**Which biaxial strain in the (001) plane gives Fe2Si3 (P-4c2) the wanted mean nearest-neighbour distance**

The mean nearest-neighbour distance of Fe2Si3 (P-4c2) depends on the biaxial strain in the (001) plane. Which biaxial strain in the (001) plane gives 2.2166 Å, within 0.0010 Å? PET-OMAD-S calculations in UPET are used to find out. Runs are available only at 0, +0.75, +1.5 and +2.25 %.

The first run is at 0 %. It gives 2.2005 Å. So far the value is too low. The search moves to +1.5 % because stretching a crystal usually moves its atoms apart. Result: 2.2160 Å. That is close enough to 2.2166 Å. Search done after two runs.